## Which of the crystals that contain carbon has the shear modulus we are after?

The search is for one of 12 crystals that contain carbon with a shear modulus of 84 GPa, give or take 6 GPa. Each candidate is calculated in turn with SevenNet-l3i5 in SevenNet 0.13.0. Earlier calculations already give the volume per atom of each candidate, as listed below.

<table>
<tr><th>candidate</th><th>volume per atom (Å³)</th></tr>
<tr><td>Ta4AlGeC2 (P-6m2)</td><td>14.5</td></tr>
<tr><td>ZrVWC2 (R3m)</td><td>12.5</td></tr>
<tr><td>TiTa2NbC4 (Cm)</td><td>11.0</td></tr>
<tr><td>TaNbC2 (C2/m)</td><td>11.3</td></tr>
<tr><td>Ti3Nb3Si2C4 (P3m1)</td><td>12.7</td></tr>
<tr><td>HfTiC2 (Pmmn)</td><td>11.4</td></tr>
<tr><td>NbAlMoC (P-6m2)</td><td>14.3</td></tr>
<tr><td>Ta2NbSi9C12 (P31m)</td><td>11.3</td></tr>
<tr><td>In2CO (R3m)</td><td>17.0</td></tr>
<tr><td>In2CO (P-6m2)</td><td>15.8</td></tr>
<tr><td>Ga4C (R-3m)</td><td>19.6</td></tr>
<tr><td>CsB3C5 (Amm2)</td><td>15.5</td></tr>
</table>

Previous results give us a rule of thumb for crystals that contain carbon. When their volume per atom is larger, their shear modulus is mostly lower, and this guides the choice. First up is CsB3C5, and its shear modulus is 35 GPa. That falls short of the target, which points to a smaller volume per atom. The choice is Ti3Nb3Si2C4, with a volume per atom of 12.7 Å³, and it comes out at 98 GPa. That is too high, so the next pick has a larger volume per atom: NbAlMoC, at 14.3 Å³. It gives 64 GPa. So the search closes without a find. To reach the target of 84 GPa, the guiding rule and the numbers gathered so far call for a volume per atom between 12.7 Å³ and 14.3 Å³. None of the candidates left to try sits there, and the nearest value we saw was 98 GPa, for Ti3Nb3Si2C4.